Sought: the isotropic strain at which the band gap of Ga2O3 (corundum) reaches 2.71 eV, within 0.05 eV. This is answered by calculations with PBEsol in the unnamed code. Calculations are possible at -3, -2.25, -1.5, -0.75 and 0 % and at no other setting.

A first run at −3 % gives 3.71 eV. An extreme setting was used first and produced a result above the target. Only one side of the range is left to search. −2.25 % gave 3.44 eV. A straight line through the last two runs reaches the target at about −0.22 %. The nearest available setting, 0 %, gives 2.70 eV. This is within the tolerance of the target, and the search ends.